Calculations with PBEsol in the unnamed code are used to find at which biaxial strain in the (100) plane the effective hole mass of HfSnO4 (Pmma) equals 3.82 mₑ, within 0.03 mₑ. Calculations are available only at -4.5, -3, -1.5 and 0 %.

The search begins at 0 %, which gives 4.11 mₑ. The search began at the end of the range of settings, where the result came out too high. This leaves settings on one side only. With -3 % the calculation gives 3.56 mₑ.

The last two runs, joined by a straight line, point to about -1.6 %. The nearest setting on offer is -1.5 %. It gives 3.80 mₑ. This meets the target of 3.82 mₑ within the tolerance, which ends the search.